Goal: find the strain along [111] under uniaxial stress at which the volume per atom of C (diamond) reaches 5.437 Å³, within 0.010 Å³. Calculations with PBEsol+D3(BJ) in GPAW are used to answer this. Runs can be done at -2.4, -1.2, 0, +1.2 and +2.4 % only.

Starting point +1.2 % yields 5.611 Å³.
Current result is too high, and stretching a crystal usually gives it more volume. That points to -1.2 %, which comes out at 5.491 Å³.
Fitting a straight line to the last pair of runs points to about -2.3 %. At -2.4 %, the nearest setting on offer, the result is 5.433 Å³.
That is within tolerance, so the search stops here.

Every run mentioned above appears in the table below, in run order.

| strain (%) | volume per atom (Å³) |
|---|---|
| 1.2 | 5.611 |
| -1.2 | 5.491 |
| -2.4 | 5.433 |